A search of crystals with the rock-salt structure for a given longitudinal speed of sound

The task is to find, among 11 crystals with the rock-salt structure, one with a longitudinal speed of sound of 4.2 km/s ± 0.2 km/s. Candidates are calculated one after another with PET-MAD-S 1.6 in UPET 0.3.1. The volume per atom of each candidate is known from earlier calculations and is listed in the table below.

| candidate | volume per atom (Å³) |
|---|---|
| TiC | 10.25 |
| LaBi | 36.84 |
| YAs | 24.65 |
| HfC | 12.50 |
| GaSb | 23.63 |
| SnS | 24.74 |
| PbSe | 29.60 |
| CdTe | 28.22 |
| ZrC | 13.18 |
| GeSn | 23.93 |
| LuS | 19.39 |

Among crystals with the rock-salt structure, a larger volume per atom has mostly gone together with a lower longitudinal speed of sound in earlier results. The search uses this as a guide.

We start with LaBi. Its longitudinal speed of sound comes out as 3.0 km/s. The result lies below the target, which points to a smaller volume per atom. The next candidate is CdTe, with 28.22 Å³, and it gives 3.5 km/s. From the last two points, a straight line suggests a volume per atom of about 16.15 Å³. Among those left, ZrC is closest at 13.18 Å³. Its result is 8.0 km/s. Assuming a linear relation through the last two results, the target corresponds to a volume per atom of about 25.88 Å³. The remaining candidate closest to this is SnS, with a volume per atom of 24.74 Å³, and it yields 4.3 km/s. The result matches the target of 4.2 km/s within the tolerance, and this crystal is the one sought. The search ends after four runs.